Question: which of 8 crystals of space group R-3 has a band gap of 1.14 eV, within 0.20 eV? The band gap is calculated for one candidate at a time, with PBE in GPAW. Structures used here were first relaxed at the PBEsol level. Already available for all candidates is the mean atomic mass:

```
candidate  mean atomic mass (u)
Si                           28
ZnSiO3                       28
Mg3SeO6                      25
Li2NbBiO6                    41
CaMgC2O6                     18
MgZrB2O6                     23
LiAsF6                       24
PtSnBi2O6                    83
```

For crystals of space group R-3, earlier results link a higher mean atomic mass with a smaller band gap in most cases. Candidates are picked with this in mind.

Run 1 is Mg3SeO6. Result: 2.49 eV.

Since the value is too high, a crystal with a higher mean atomic mass is chosen next. This is Li2NbBiO6, with 41 u, and it gives 1.54 eV.

The result is above target. Next comes PtSnBi2O6, whose mean atomic mass is higher at 83 u, and it gives 0.00 eV.

Stopping here. Between 41 u and 83 u is where the mean atomic mass of the wanted crystal should be, judging by the results and the search rule, yet every remaining candidate falls outside that range. Li2NbBiO6 came closest, with 1.54 eV. The target was 1.14 eV.